## Finding the strain along [100] under uniaxial stress that gives W3MoO12 (I4mm) the volume per atom we want

We now use VASP 6.6.1 and r2SCAN to find out at what strain along [100] under uniaxial stress the volume per atom of W3MoO12 (I4mm) comes to 13.962 Å³, allowing a tolerance of 0.020 Å³. You cannot pick any setting you like, though. A run can be carried out at -2.4, -1.2, 0, +1.2 and +2.4 % only.

Our first calculation is at 0 %. The result is 14.039 Å³.

At the moment the value is too high. It helps to recall that stretching a crystal usually gives it more volume. Following this, we choose -1.2 %, and the result is 13.955 Å³. This lies within the tolerance, so the search is finished after two runs.